**Crystals of space group R3 and the search for a wanted effective hole mass**

Among 16 crystals of space group R3, we seek an effective hole mass of 1.651 mₑ, allowing a deviation of 0.060 mₑ. Calculations with PBEsol in GPAW 26.7.0 proceed one candidate at a time.

Earlier calculations give the minimum direct gap of each candidate, as the following table lists.

```json
[
  {"candidate": "AlGa2InS6", "minimum direct gap (eV)": 1.12},
  {"candidate": "MgZn5Se6", "minimum direct gap (eV)": 1.42},
  {"candidate": "NaTiSnBiO6", "minimum direct gap (eV)": 2.49},
  {"candidate": "ScAl2InO6", "minimum direct gap (eV)": 3.49},
  {"candidate": "MgTiBi2S6", "minimum direct gap (eV)": 0.89},
  {"candidate": "MgZn5O6", "minimum direct gap (eV)": 1.10},
  {"candidate": "ZnCdGe2O6", "minimum direct gap (eV)": 2.04},
  {"candidate": "Sn3TeSe3S2", "minimum direct gap (eV)": 0.57},
  {"candidate": "ZnCdSi2S6", "minimum direct gap (eV)": 1.48},
  {"candidate": "Sc2AlInS6", "minimum direct gap (eV)": 1.45},
  {"candidate": "Os4Si3Ge", "minimum direct gap (eV)": 0.52},
  {"candidate": "TiCd2SnO6", "minimum direct gap (eV)": 2.31},
  {"candidate": "SrCdSn2O6", "minimum direct gap (eV)": 1.79},
  {"candidate": "AlIn3O6", "minimum direct gap (eV)": 1.84},
  {"candidate": "Al3BiO6", "minimum direct gap (eV)": 2.72},
  {"candidate": "Zn3TeO6", "minimum direct gap (eV)": 1.21}
]
```

Within crystals of space group R3, a crystal with a larger minimum direct gap mostly also has a larger effective hole mass, according to earlier results. The choice of the next candidate rests on this.

For MgZn5Se6, our first candidate, the calculation yields 0.299 mₑ.

Too low a value calls for a larger minimum direct gap. With 2.72 eV, Al3BiO6 fits, and its calculation yields 1.675 mₑ.

This crystal matches the target 1.651 mₑ and ends the search after two runs.